To find a crystal among 11 crystals of 5 elements with a band gap of 1.866 eV (within 0.070 eV), I calculated candidates one at a time using LDA in GPAW 26.7.0. The crystal structures had been relaxed with PBE before these calculations.

Each candidate's mean atomic mass is already available and listed here.

```
candidate,structure,mean atomic mass (u)
Mg2Zn2TeSe2S,Fmm2,62.12
KMgZn3AsO3,Amm2,42.50
KLaMgMoO6,F-43m,39.43
Al2Ga2InAs2P3,Cm,55.10
Al2Ga2As2PN,Cm,48.53
HfTa2NbV2C4,Pm,78.32
Al2In2CdHgO8,Pm,51.76
ScZr2HfCu4Si8,I4mm,55.30
CsLiH4SO5,Cm,21.33
ZrHfTa2Nb2N6,Cm,75.12
AlGa2In2As2P3,Cm,63.88
```

To pick the next candidate, it helps that earlier results for crystals of 5 elements show the band gap mostly falling as the mean atomic mass rises: a higher mean atomic mass tends to mean a smaller band gap.

1. I began with KMgZn3AsO3 and got a band gap of 0.327 eV.
2. With the last result too low, CsLiH4SO5 follows (mean atomic mass 21.33 u, which is lower), and it gives 4.173 eV.
3. From a linear estimate, the target should be near a mean atomic mass of 34.03 u. Among the remaining crystals, KLaMgMoO6 (39.43 u) is closest and gives 1.859 eV.

It falls within the tolerance, so the crystal has been found.